# Finding the biaxial strain in the plane normal to [001] that gives BeTe (zinc blende) the wanted pressure

Goal: the biaxial strain in the plane normal to [001] that brings the pressure of BeTe (zinc blende) to 2.40 GPa, within 0.20 GPa. Each run is a calculation with PBE in the unnamed code. The calculations can be set up at -3, -1.5, -1 and +3 %, and at no other settings.

Starting at -1.5 %, the calculation gives 1.12 GPa. The value so far is too low. Since stretching a crystal lowers the pressure in it, the next run moves to -3 %, which gives 2.37 GPa. With this result inside the tolerance, the search is complete after two runs.